There are 15 crystals of space group I-4m2 to choose from. We want one whose band gap is 1.30 eV, to within 0.10 eV. The band gap is calculated for each candidate in turn, with VASP 6.6.1 at the LAK level.

For each candidate, the formation energy is known from earlier calculations. The table lists these values.

```
candidate  formation energy (eV/atom)
Si3Ge5Sn2                       0.101
HfTiS4                         -1.536
Ga5As4P                        -0.498
Mg5Te3Se2                      -1.128
In3As2P                        -0.455
Mg5SeS4                        -1.640
Hg5SeS4                        -0.066
Ga3As2P                        -0.507
Al5AsP4                        -0.721
Hf2WSiO8                       -2.995
La2H2C                         -0.301
GeSb2S4                        -0.104
SiSn                            0.699
Al3As2P                        -0.636
HfTiSi2O8                      -3.315
```

The choice is guided by earlier results for crystals of space group I-4m2. They show that a higher formation energy mostly comes with a smaller band gap. We start with Ga3As2P. The result is 1.47 eV. This is too high. So we pick a crystal with a higher formation energy: La2H2C, at -0.301 eV/atom. It gives 0.00 eV. Too low. We move to a lower formation energy and try Ga5As4P (-0.498 eV/atom). The result is 1.27 eV. This is the crystal the search was after. It took three runs to find it.